Sought: a crystal among 10 films that contain carbon whose ionisation energy is 4.735 eV, within 0.060 eV. The ionisation energy is obtained with PBEsol in VASP, for one candidate at a time. The mean nearest-neighbour distance of each candidate, known from earlier calculations, is listed in the following table.

| candidate | crystal structure | film | mean nearest-neighbour distance (Å) |
|---|---|---|---|
| Si3GeC2(100) | Imm2 | 8.0 Å | 1.949 |
| VInC2(11-20) | R3m | 6.8 Å | 1.914 |
| SiCO4(110) | C222_1 | 13.3 Å | 1.397 |
| Zr4As4C(100) | I4/mmm | 4.6 Å | 2.416 |
| CaC2(010) | C2/c | 8.2 Å | 1.667 |
| Si3C(11-20) | P3m1 | 6.7 Å | 1.974 |
| Si2GeC(11-20) | R3m | 3.5 Å | 1.937 |
| ZrHfC2(10-10) | R-3m | 3.8 Å | 2.161 |
| Sr2CN2Cl2(010) | C2/m | 6.3 Å | 2.067 |
| HfTiC2(10-10) | R-3m | 3.6 Å | 2.087 |

The choice was guided by earlier results for films that contain carbon, in which the ionisation energy is mostly lower where the mean nearest-neighbour distance is larger.

1. First, Zr4As4C(100) is calculated, giving an ionisation energy of 4.354 eV.
2. A crystal with a smaller mean nearest-neighbour distance is required, as the last value is too low. ZrHfC2(10-10), whose mean nearest-neighbour distance is 2.161 Å, yields 3.630 eV.
3. The result for ZrHfC2(10-10) has moved away from the target, against the rule of thumb, so the mean nearest-neighbour distance is not all that counts. The search is continued. Since the value is too low, a candidate with a smaller mean nearest-neighbour distance is chosen. Si3GeC2(100) (1.949 Å) gives 5.203 eV.
4. The straight line through the two latest results indicates a mean nearest-neighbour distance of about 2.012 Å. Among those left, Si3C(11-20), at 1.974 Å, is nearest. It yields 4.733 eV.

The target of 4.735 eV is matched within the tolerance by this crystal, and the search was closed after four runs.